Finding the biaxial strain in the (100) plane that gives TiFeTe4 (P2/m) its target mean nearest-neighbour distance

This memo tracks a search: for TiFeTe4 (P2/m), what biaxial strain in the (100) plane brings the mean nearest-neighbour distance to 2.6856 Å within 0.0006 Å? Each run uses rVV10 in the unnamed code. The settings available for runs are -3, -2, -1 and 0 %, and only those.

We start at -3 % and get 2.6730 Å.
So far the result is too low. We know that stretching a crystal usually moves its atoms apart, so that points to -2 % as the next setting. It gives 2.6755 Å.
That moved toward the target but fell short, so we push on to -1 % and get 2.6798 Å.
A straight line through the last two runs reaches the target at about +0.3 %. The nearest available setting is 0 %, which gives 2.6855 Å.
Good enough: it is inside the tolerance band around 2.6856 Å, so no further runs are needed.